We look among 8 crystals of space group I-4m2 that contain sulfur for a volume per atom of 28.67 Å³ within 0.30 Å³, calculating one candidate after another with PET-OMat-S in UPET 0.3.1.

Each candidate's mean atomic mass is known beforehand and given below.

| candidate | mean atomic mass (u) |
|---|---|
| HfTiS4 | 59 |
| Mg5TeSe2S2 | 47 |
| Zn2CdSeS2 | 64 |
| Hg5Se3S2 | 130 |
| Cd5Se3S2 | 86 |
| Zn5Se3S2 | 63 |
| Hg5TeS4 | 126 |
| Hg5Te2S3 | 135 |

Guide: for crystals of space group I-4m2 that contain sulfur, earlier results show a larger volume per atom mostly where the mean atomic mass is higher. The first run, for Hg5Te2S3, gives 30.71 Å³. Too high. Next is Hg5TeS4, whose mean atomic mass is lower (126 u). Result: 28.83 Å³. So this crystal is the one sought.